## The formation energy as a search criterion across crystals of space group Pa-3

We search 10 crystals of space group Pa-3 for a formation energy of -0.93 eV/atom. The tolerance is 0.03 eV/atom. Candidates are calculated one after the other with LDA in GPAW.

Earlier calculations give the volume per atom of each candidate:

| candidate | volume per atom (Å³) |
|---|---|
| ReTe2 | 22.04 |
| GaAs | 20.44 |
| PtAs2 | 17.51 |
| RuS2 | 14.20 |
| PtS2 | 16.08 |
| SiSe2 | 18.78 |
| CuS2 | 15.09 |
| SiP2 | 15.20 |
| PdSe2 | 18.84 |
| AlN | 9.81 |

Among crystals of space group Pa-3, those with a larger volume per atom mostly have a higher formation energy, according to earlier results. The search uses this trend. The search begins with GaAs, which gives -0.20 eV/atom. Too high, so a crystal with a smaller volume per atom is tried: RuS2, at 14.20 Å³, which gives -0.86 eV/atom. Since the value is too high, we try AlN. Its volume per atom of 9.81 Å³ is smaller. The result is -1.29 eV/atom. We report a negative result. Based on the data and the selection rule, the sought crystal should have a volume per atom from 9.81 Å³ to 14.20 Å³. The remaining candidates all lie outside this interval. RuS2 came closest, with -0.86 eV/atom.